**Matching a required formation energy within a set of crystals that contain copper**

Out of 12 crystals that contain copper, the search looks for one with a formation energy of -0.781 eV/atom ± 0.030 eV/atom. Each candidate is calculated in turn with PBEsol in VASP.

Earlier calculations give the following values of mean nearest-neighbour distance for the candidates.

```
candidate,structure,mean nearest-neighbour distance (Å)
Ga2CuAuS4,I-4,2.306
InCuAg2,P3m1,2.739
Y4CuIr3,Im-3m,2.937
Cu2AgSn,R-3m,2.651
Na2CuO2,P-3m1,2.194
SrCu7O12,Im-3,1.911
Co3CuAg2Sn2,Pmm2,2.658
CuRh2Se4,spinel,2.403
LaCoCuGe2,I-4m2,2.554
Cu3BiS3,R-3,2.386
AlCu2Sn3,Fmm2,2.740
CdCu2GeSe4,I-42m,2.422
```

In earlier results for crystals that contain copper, the formation energy was mostly higher when the mean nearest-neighbour distance was larger. This tendency is used to select among the candidates.

The first candidate is Cu2AgSn, with a formation energy of 0.078 eV/atom. To bring the result down, a crystal with a smaller mean nearest-neighbour distance is chosen, namely SrCu7O12 at 1.911 Å, and it yields -0.770 eV/atom. This value lies within the tolerance, which identifies the crystal sought. The search stops after two runs.